To establish the biaxial strain in the (0001) plane that gives B2PN (R3m) a mean nearest-neighbour distance of 1.6852 Å, within 0.0009 Å, a series of PBEsol calculations is run in CP2K. Calculations are available only at -2.4, -1.6, -0.8 and 0 %.

The search begins at 0 %, where the result is 1.6904 Å. Stretching a crystal usually moves its atoms apart, as is known. As the value so far is too high, the search continues with -0.8 %, which produces 1.6846 Å. This satisfies the tolerance. The search therefore ends, having required two runs in total.